Goal: among 14 crystals that contain zinc, one with a band gap of 0.51 eV, within 0.08 eV. I run vdW-DF-cx in SIESTA on the candidates one after the other. All geometries come from an earlier relaxation with PBE.

The mean atomic mass is already known for every candidate and is listed below.

```
candidate            mean atomic mass (u)
MgHfZn4 (Pmma)                       77.4
MgZn2Te3 (P3m1)                      89.6
Zn2Hg2TeSeS2 (Pm)                   100.3
Ba3MgZn2B3O9F3 (R3)                  38.1
ZnCuSn2O6 (R3)                       46.2
Zn3TeSeS (P3m1)                      72.5
ZnBe3Te2S2 (R3m)                     51.5
CaZnSn2O6 (R3)                       43.9
ZnSnN2 (Pna2_1)                      53.0
ZnGeN2 (Pna2_1)                      41.5
ZnIn4HgO8 (F-43m)                    60.9
ZnGaTlO4 (R3m)                       57.6
Zn2GeSbP (P4mm)                      71.2
MgZn4CdO6 (Cm)                       41.2
```

Previous results for crystals that contain zinc link a higher mean atomic mass with a smaller band gap in most cases, and I choose the next candidate with that in mind.

For ZnBe3Te2S2, the first candidate, the result is 1.93 eV. That is too high, so next is a crystal with a higher mean atomic mass: Zn3TeSeS, at 72.5 u. It gives 0.46 eV. Close enough to 0.51 eV. This is the one.